This entry records a search over strain along [010] under uniaxial stress for Si5Ge3 (Cmm2). The target is a volume per atom of 21.00 Å³, within 0.02 Å³, and each run is a PBEsol calculation in GPAW. The available runs cover -1.6, -0.8, 0, +0.8 and +1.6 % and nothing in between.

At 0 % the result is 21.10 Å³.

With the value too high, I used what is known from physics: stretching a crystal usually gives it more volume. That pointed me to −1.6 %, and the run gave 20.90 Å³.

A linear estimate gives about −0.80 %. The nearest available setting is −0.8 %, and there the value is 21.00 Å³.

This result meets the target within the tolerance, and three runs were enough.